I searched 13 crystals of four elements for an effective hole mass of 1.370 mₑ, with a tolerance of 0.060 mₑ, calculating one candidate at a time with SCAN in VASP. Before these calculations, the geometries had already been relaxed with r2SCAN.

I collected the band gap of the candidates from earlier calculations in this table:

```json
[
  {"candidate": "Ti2SnPb3O9 (Cm)", "band gap (eV)": 2.7},
  {"candidate": "MgZrAl2O6 (R32)", "band gap (eV)": 4.4},
  {"candidate": "AlGa2As2P (Cm)", "band gap (eV)": 1.6},
  {"candidate": "Sc3Al3In2N8 (Cm)", "band gap (eV)": 2.3},
  {"candidate": "HfSi2GeO8 (Pmmm)", "band gap (eV)": 2.2},
  {"candidate": "CaZr2PbO6 (I-42m)", "band gap (eV)": 3.6},
  {"candidate": "Ge3Sb2Te3Se3 (Cm)", "band gap (eV)": 0.4},
  {"candidate": "HfTi2SiO8 (C2/m)", "band gap (eV)": 2.2},
  {"candidate": "Cd4HgTe4Se (P1)", "band gap (eV)": 0.5},
  {"candidate": "SiGe2SnO8 (Pmmn)", "band gap (eV)": 2.4},
  {"candidate": "MgZn2HgTe4 (P-4m2)", "band gap (eV)": 0.9},
  {"candidate": "Sc2GeTe2Se2 (I-4m2)", "band gap (eV)": 0.4},
  {"candidate": "Sc3Ti2N3O4 (I-4m2)", "band gap (eV)": 0.8}
]
```

In earlier results for crystals of four elements, the ones with a larger band gap mostly had a larger effective hole mass, which is what I used here. For Ge3Sb2Te3Se3, my first candidate, the effective hole mass is 0.211 mₑ. The value is too low, so SiGe2SnO8 is tried next for its larger band gap of 2.4 eV. It gives 1.351 mₑ. This crystal is the one I was searching for.